At what biaxial strain in the (001) plane does the volume per atom of Ni2PtRuGe4 (Pm) come to 15.17 Å³ within 0.02 Å³? I determined this with MACE-MPA-0 calculations in MACE 0.3.16. The available runs cover -1.2, 0, +1.2 and +2.4 % and nothing in between.

The run at 0 % comes out at 15.04 Å³. At this point the value was too low, and it is known that stretching a crystal usually gives it more volume. Following that, I tried +1.2 %, which gave 15.18 Å³. That is close enough, so no further runs were needed. Between the runs, the interpolated setting for exactly 15.17 Å³ is about +1.11 %.